This search looks for the biaxial strain in the (001) plane that gives SiGeSn2O8 (Pm) a volume per atom of 10.66 Å³, within 0.01 Å³. All runs use PBE+D3(BJ) in CP2K 2026.2. Runs can only be done at the following settings: 0, +0.5, +1 and +1.5 %.

The first run, at 0 %, gives 10.63 Å³.

So far the result is too low. The physics helps here: stretching a crystal usually gives it more volume. Following that, we go to +1 %, which gives 10.71 Å³.

The last two runs, joined by a straight line, point to about +0.37 %. So we take +0.5 %, the closest available setting, which gives 10.67 Å³.

This falls inside the tolerance, so the search is finished.